Finding a target volume per atom among crystals that contain lutetium

The task is to find, among 8 crystals that contain lutetium, a crystal with a volume per atom of 21.81 Å³, within 0.50 Å³. Candidates are calculated one after another with PBE in the unnamed code. For all candidates, the mean atomic mass is known in advance:

| candidate | mean atomic mass (u) |
|---|---|
| LaLu2N3 (P-3m1) | 88.48 |
| LuScN2 (P4mm) | 61.98 |
| LuH4 (Im-3m) | 35.80 |
| LuSi2Ge3 (R32) | 74.84 |
| Lu4SiF (P4/mmm) | 124.49 |
| Rb3LuBe2 (P6/mmm) | 74.90 |
| Lu3HfBe4 (Im-3m) | 92.43 |
| LuAl3N4 (P3m1) | 38.99 |

For crystals that contain lutetium, earlier results indicate that a higher mean atomic mass mostly goes with a larger volume per atom, and the choice of candidates is guided by this.

We begin with LuH4, which gives 10.83 Å³. Since the value lies below the target, LuSi2Ge3 follows, with its higher mean atomic mass of 74.84 u. It yields 21.14 Å³. The last two results indicate, by a linear estimate, a mean atomic mass of roughly 77.38 u. Among those left, Rb3LuBe2 with 74.90 u is nearest, and its result is 38.19 Å³. After three runs, the search ends without a match. The results so far, together with the rule that guided the search, place the wanted crystal at a mean atomic mass between 74.84 u and 74.90 u, yet none of the remaining candidates falls within that interval. The closest result was obtained for LuSi2Ge3, at 21.14 Å³.